## Finding the strain along [0001] under uniaxial stress that gives LiSbTe2 (P-3m1) a target band gap

The question is which strain along [0001] under uniaxial stress gives LiSbTe2 (P-3m1) a band gap of 0.51 eV, within 0.01 eV. Runs at several settings with PBE+D3(BJ) in GPAW answer it. The structures used here come from an earlier relaxation with PBEsol. For reference, the available settings are -3, -2, -1 and 0 %, and no others.

A first run is made at 0 %. The result is 0.59 eV. A value above the target at the outermost setting leaves settings on one side only. The next, -1 %, yields 0.56 eV.

A linear estimate from the last two runs puts the target near -2.7 %. The closest setting that can be used is -3 %, and it gives 0.47 eV. From the last two runs, a linear estimate gives roughly -2.1 %. The next run is at -2 %, the nearest available setting, with a result of 0.51 eV. The result meets the target within the tolerance, which ends the search after four runs.

The following table gathers these runs in the sequence in which they were performed.

| strain (%) | band gap (eV) |
|---|---|
| 0 | 0.59 |
| -1 | 0.56 |
| -3 | 0.47 |
| -2 | 0.51 |